We want to find the thickness of a film with (111) faces at which the mean nearest-neighbour distance of Au (bcc) comes to 2.72 Å, to within 0.01 Å, and use PBEsol calculations in Quantum ESPRESSO for this purpose. It is worth keeping in mind that the runs are limited to a fixed set of settings, namely 3.7, 8.4, 13.1 and 17.8 Å.

At 3.7 Å, the starting point, the result is 2.68 Å.

Since the first run, made at the end of the range, gave a value that was too low, every setting that could raise it lies on the same side. We take 8.4 Å next and find 2.72 Å.

This is within the tolerance of the target, so the search ends here.